The mean nearest-neighbour distance of La2Mn2I (P-6m2) is to be brought to 2.7956 Å, within 0.0020 Å, by adjusting the shear strain between [1-100] and [0001]. Each setting is calculated with PET-OMAD-S using UPET. Calculations are available only at the following settings: 0, +1.5, +3 and +4.5 %.

Starting at 0 %, the result is 2.8099 Å.

The search proceeds to +1.5 % and obtains 2.7953 Å. This follows from the first run, made at the edge of the range, having returned too high a value, which left only one side to explore.

The result agrees with the target of 2.7956 Å within the tolerance, so the search stops here.